For MgF2 (rutile), the pressure giving a volume per atom of 10.078 Å³ within 0.040 Å³ is sought through PBEsol calculations in VASP. Runs are available at 0, 3, 6 and 9 GPa and at no intermediate values.

The first run, at 0 GPa, gives 10.894 Å³. Because pressure lowers the volume per atom, a result that is too high points to 3 GPa as the next setting. This run gives 10.594 Å³. Linear estimation from the last two points suggests about 8.2 GPa, so 9 GPa is run next, yielding 10.105 Å³. This lies within the tolerance of the target, so the search ends after three runs.